At which biaxial strain in the (0001) plane does WSeS (P-3m1) have a density of 8.655 g/cm³? Tolerance 0.030 g/cm³. Runs use PET-MAD-S 1.6+D3(BJ) in UPET 0.3.1. We can compute at -2, -1, 0, +1 and +2 % and at no other settings.

Started at 0 %. Result: 8.463 g/cm³.

So far the value is too low. We know that stretching a crystal usually lowers its density. That points to -1 %, which gives 8.603 g/cm³.

Still short of target. Pushed on to -2 %. Result is 8.743 g/cm³.

-2 % and -1 % are neighbours, and the target of 8.655 g/cm³ falls between their results. Neither is close enough. The search ends without a match. Best is -1 %, at 8.603 g/cm³. Linear interpolation gives about -1.4 % for the target.